Among 12 crystals of two elements, which one has an elastic constant C12 of 66 GPa, within 7 GPa? We calculate the elastic constant C12 one candidate at a time with PBEsol in VASP 6.6.1.

The earlier calculations give us the volume per atom of every candidate, as the table shows:

```
candidate           volume per atom (Å³)
CaSi2 (P4_332)                     21.04
ZnSe2 (Pa-3)                       20.28
HfIr3 (Cu3Au type)                 15.07
VH2 (fluorite)                      6.02
CoPt (WC type)                     13.06
ScTe (NiAs type)                   24.61
TaAl2 (P6/mmm)                     15.96
NiSi (P4/mmm)                      10.99
PdSi (zinc blende)                 19.50
TiAu (CsCl type)                   16.72
GdBi (rock salt)                   31.16
Ba2Sb (I4/mmm)                     40.94
```

For crystals of two elements, earlier results show that the volume per atom and the elastic constant C12 mostly move in opposite directions, with a larger volume per atom going along with a lower elastic constant C12, and that guides the search.

Beginning with PdSi, we get an elastic constant C12 of 112 GPa. The result is too high, so a crystal with a larger volume per atom comes next: ScTe, with a volume per atom of 24.61 Å³. It gives 39 GPa. The linear estimate from the last two results is a volume per atom of about 22.72 Å³. Of those left, CaSi2 is nearest, with 21.04 Å³, and it comes out at 62 GPa. That matches the target of 66 GPa, so this is the crystal the search was after.